Which of 13 films with (11-20) faces has an electron affinity of 4.30 eV within 0.05 eV? To answer this, the electron affinity was calculated candidate by candidate using PBE in Quantum ESPRESSO 7.5.

Values of the band gap from earlier calculations are collected below for all candidates.

```
candidate          crystal structure                   film  band gap (eV)
Zn3Cd2S5(11-20)                  R3m                  6.0 Å            2.1
Sn5Se3S2(11-20)                 R-3m                  4.2 Å            1.3
Al2In2P3N(11-20)                   –  8 Å, N at the surface            0.8
ScInCdO4(11-20)                  R3m                  8.7 Å            1.4
AlInCu2Se4(11-20)              P-3m1                  5.9 Å            1.0
Cu3AuSO(11-20)                   R3m                  6.6 Å            1.0
AlGaO3(11-20)                    R3c                  4.9 Å            2.0
CdPbSeS(11-20)                   R3m                  6.2 Å            2.0
MgZn2CdS4(11-20)                P3m1                  9.9 Å            2.3
AlGa2InAs4(11-20)                R3m                  4.1 Å            1.7
ZnSnN2(11-20)                    R3m                  5.1 Å            0.3
Al3Ga2As5(11-20)                 R3m                  8.1 Å            1.1
SiC(11-20)                     P-6m2                  7.7 Å            0.9
```

For films with (11-20) faces, earlier results indicate that the electron affinity tends to be smaller when the band gap is larger. This was used to select the next candidate.

First, ZnSnN2(11-20) was calculated. The result is 4.99 eV. Too high. Moving to a larger band gap, the next candidate is Al3Ga2As5(11-20) (1.1 eV), which yields 4.08 eV. Connecting the last two results by a straight line gives a band gap of about 0.9 eV for the target. The next candidate, SiC(11-20) (0.9 eV), gives 4.34 eV. This crystal is the one sought, and the search ends after three runs.